Tuning the maximum zone-centre phonon frequency without LO shift of Y2ScAlO6 (R-3) through the strain along [0001] under uniaxial stress

Using PBEsol in VASP, we seek the strain along [0001] under uniaxial stress for which the maximum zone-centre phonon frequency without LO shift of Y2ScAlO6 (R-3) comes to 714.1 cm⁻¹, allowing a tolerance of 1.0 cm⁻¹. Because the runs could be performed only at -1.6, -0.8, 0, +0.8 and +1.6 %, the search for the wanted value is restricted to these settings.

The first run, at -1.6 %, gives 724.3 cm⁻¹.

With the first run at a limit of the range and its value too high, the search could move in one direction only. It turned next to -0.8 %, and the result was 718.8 cm⁻¹.

A straight line through the last two runs reaches the target at about -0.12 %. The nearest available setting is 0 %, which gives 714.0 cm⁻¹.

The value is therefore acceptable, and the search concludes after three runs in total.